This part of the work searches over biaxial strain in the (100) plane for CoNiAu2Sn4 (P2/m) until its volume per atom matches 19.546 Å³ to within 0.040 Å³, using PBEsol calculations in GPAW 26.7.0. We can carry out the calculations at 0, +1, +2 and +3 %, and at no other settings.

The first run, at 0 %, gives 19.068 Å³.
So far the result is too low. Since stretching a crystal usually gives it more volume, we moved to +1 % next, and that gave 19.313 Å³.
A linear estimate from the last two runs points to about +2.0 %. The nearest available setting is +2 %, and it gives 19.569 Å³.
This meets the target of 19.546 Å³ within the tolerance, and the search is finished.